The question is which of 15 crystals of space group Pmm2 has a phonon-limited resistivity at 300 K of 84 μΩ cm, within 1 μΩ cm. The phonon-limited resistivity at 300 K is calculated with r2SCAN in the unnamed plane-wave code, one candidate at a time.

Earlier calculations give the Fermi velocity for every candidate. The table lists them.

```
candidate,mean Fermi velocity (×10⁵ m/s)
InAu3,12.3
NiPtMo2,3.5
PtRhMo2,5.6
AgAu3,11.9
TiNbN2,2.9
Au3Pd,9.4
TaNbCN,3.8
NbMoN2,4.7
NiIrSi2,5.6
CuAu3,11.5
NiPdSi2,6.5
CuPtMo2,4.1
Ni2SiGe,6.1
TiTaCN,2.8
HfNbN2,3.3
```

Earlier results cover crystals of space group Pmm2. Within this group, the phonon-limited resistivity at 300 K is mostly lower when the Fermi velocity is higher. This trend guides the next choice. The first candidate is NiPdSi2. Its phonon-limited resistivity at 300 K comes out as 14 μΩ cm. The last result is too low. A crystal with a lower Fermi velocity is next. This is TiTaCN, with a Fermi velocity of 2.8 ×10⁵ m/s. It gives 84 μΩ cm. Its value meets the target of 84 μΩ cm within the tolerance. The search stops with this crystal.